Which of the 13 crystals of space group C2/m that contain silicon has a Young's modulus of 154.1 GPa, to within 8.0 GPa? The Young's modulus is calculated for one candidate at a time with SevenNet-0 in SevenNet. Each candidate's formation energy has already been calculated. The values are summarised in the table below.

```
candidate	formation energy (eV/atom)
Ba2SiN2Cl2	-1.40
Zn4SiSnO8	-1.71
Si2GeSnO8	-2.07
ZrNbSi4	-0.58
LaTaFe4Si4	-0.54
HfSi2GeO8	-2.51
Sc2Al2SiO8	-3.02
TaVSi4	-0.39
Hf2SiGeO8	-2.76
MgSiO3	-2.80
ZrHfSi4	-0.62
ZrSi2GeO8	-2.44
LuScSi2O7	-3.26
```

For crystals of space group C2/m that contain silicon, earlier calculations indicate that a lower Young's modulus mostly accompanies a higher formation energy. The candidates are ranked accordingly.

The search starts with ZrSi2GeO8. Its Young's modulus comes out at 319.9 GPa.

As the value exceeds the target, a crystal with a higher formation energy is chosen next. This is ZrHfSi4, at -0.62 eV/atom, and the result is 158.7 GPa.

This crystal meets the target of 154.1 GPa, which concludes the search after two runs.